For W2SeS3 (P3m1), we looked for the biaxial strain in the (0001) plane at which the minimum direct gap was 1.89 eV, give or take 0.04 eV. We ran GFN1-xTB in tblite at one setting after another. We restricted ourselves to -2.4, -1.2, 0, +1.2 and +2.4 %, because no calculations could be carried out at any other setting.

We began with a run at 0 %, which gave 1.70 eV.

We were below the target and did not yet know the direction, so we tested +2.4 %. The result was 1.36 eV.

A linear estimate from the last two runs put the target near -1.3 %. We used -1.2 %, the closest setting we could take, and obtained 1.90 eV.

Since this was close enough to the target of 1.89 eV, no further runs were needed.